# Finding the biaxial strain in the (001) plane that gives AlCo2CuO4 (C2/m) a target mean nearest-neighbour distance

The task is to find the biaxial strain in the (001) plane at which AlCo2CuO4 (C2/m) has a mean nearest-neighbour distance of 1.8668 Å, to within 0.0020 Å. The calculations use PBEsol in VASP 6.6.1. The available settings are -1.5, -0.75, 0, +0.75 and +1.5 %, and no others can be used for a run.

Our first calculation is at 0 %. It gives 1.8750 Å.

So far the result is too high. We know that stretching a crystal usually moves its atoms apart, and this tells us which side to move to. The next setting is -0.75 %, and it gives 1.8660 Å. That is within the tolerance, and the search ends here.